Search among crystals that contain niobium for a crystal with a specified formation energy

To identify a crystal with a formation energy of -1.17 eV/atom (tolerance 0.09 eV/atom) among 14 crystals that contain niobium, PBE calculations were run in VASP for one candidate at a time.

The mean nearest-neighbour distance of each candidate, known from earlier calculations, is listed below.

| candidate | structure | mean nearest-neighbour distance (Å) |
|---|---|---|
| HfTa6NbSi8 | Amm2 | 2.67 |
| YNbZn2O6 | Cc | 1.97 |
| Zr2NbC3 | Immm | 2.29 |
| TaNb3N4 | Pmm2 | 2.21 |
| NbPtSe2S2 | Imm2 | 2.45 |
| NbZn2 | cubic Laves | 2.67 |
| HfTaNbC3 | P3m1 | 2.25 |
| NbWO4 | Pmmm | 2.01 |
| ZrNbF6 | Fm-3m | 2.08 |
| Hf2NbNiSi4 | Pm | 2.47 |
| Hf2TaNb2N5 | Imm2 | 2.21 |
| Nb2RuN3 | P-62m | 2.18 |
| NbV5Sn2 | P-4m2 | 2.53 |
| Ta2NbC3 | C2/c | 2.23 |

Among crystals that contain niobium, earlier results showed that the formation energy was mostly higher where the mean nearest-neighbour distance was larger, and candidates were chosen accordingly.

The initial candidate, Zr2NbC3, gave a formation energy of -0.84 eV/atom.

As the last result was too high, the search moved to a smaller mean nearest-neighbour distance and took TaNb3N4 (2.21 Å), giving -1.13 eV/atom.

This matched the target of -1.17 eV/atom within the tolerance, so this crystal was the one being looked for.